Among 10 crystals that contain aluminium, we want one whose band gap comes to 1.011 eV, within 0.100 eV. Calculations run one candidate at a time with PBE in GPAW. We already have the formation energy for all candidates from earlier calculations. Here they are:

| candidate | formation energy (eV/atom) |
|---|---|
| Al2In3BN6 (Cm) | -0.3019 |
| SrAl2SnO6 (P-3m1) | -2.3037 |
| TaAl3 (I4/mmm) | -0.3177 |
| AlInAsP (Cm) | -0.3990 |
| ScAl2 (cubic Laves) | -0.4888 |
| Al4CuPd (P4/mmm) | -0.2546 |
| TaAlO4 (C2/m) | -2.8970 |
| Al4N3F3 (C2) | -1.8598 |
| TaAlO4 (I-4m2) | -2.8322 |
| Ba2AlAsSe6 (P4/mmm) | -0.8894 |

Past results for crystals that contain aluminium point the way: a higher formation energy has mostly come with a smaller band gap, and the choice follows from that. The first candidate is Al4N3F3, and its band gap comes out as 2.870 eV. The value lies above the target, and AlInAsP, whose formation energy of -0.3990 eV/atom is higher, is tried next. The result is 1.034 eV. This crystal meets the requirement, which finishes the search after two runs.